**Which of the crystals of space group Pmmm meets a target transverse speed of sound**

The task is to find which of 12 crystals of space group Pmmm has a transverse speed of sound of 5.8 km/s, to within 0.2 km/s. Calculations with r2SCAN in VASP give the transverse speed of sound of one candidate at a time. The table below collects the mean nearest-neighbour distance of every candidate, taken from earlier calculations.

```
candidate   mean nearest-neighbour distance (Å)
HfSiGeSnO8                               1.9205
Pb4Te3Se                                 3.1918
Si3GeO8                                  1.7812
Ta3AgPtW3                                2.7753
VPdPt                                    2.6816
Si3SnO8                                  1.8004
Pb4SeS3                                  2.9932
TiSi3O8                                  1.7854
SiGe2SnO8                                1.8630
Pb4Te2SeS                                3.1446
NiCuO2                                   1.8808
Zr2CN                                    2.2984
```

The search draws on a trend among crystals of space group Pmmm: in earlier results, those with a larger mean nearest-neighbour distance mostly show a lower transverse speed of sound. The first candidate is HfSiGeSnO8, and its transverse speed of sound is 4.1 km/s. To raise the result, the next candidate is Si3GeO8, whose mean nearest-neighbour distance of 1.7812 Å is smaller. It gives 6.5 km/s. From the last two results, a linear estimate places the target at a mean nearest-neighbour distance of about 1.8218 Å. We choose Si3SnO8, whose mean nearest-neighbour distance of 1.8004 Å is nearest, and obtain 5.7 km/s. This crystal is the one the search looks for, so the search ends.